Sr2NbAlO6 (P4/mmm), in-plane stress. Want -4.75 GPa, within 0.70 GPa. Will scan biaxial strain in the (001) plane. LDA calculations in GPAW 26.7.0. The available settings are -1.6, -0.8, +0.8 and +1.6 %. Nothing in between can be run.

Run 1, at -1.6 %, gives -7.14 GPa.

So far the value is too low. We know that more stretching needs more tensile stress. That points to -0.8 %, which gives -3.43 GPa.

The search ends here. The results for -1.6 % and -0.8 % bracket -4.75 GPa, but both miss the tolerance. -0.8 % comes closest with -3.43 GPa. A line through the two results hits -4.75 GPa near -1.08 %.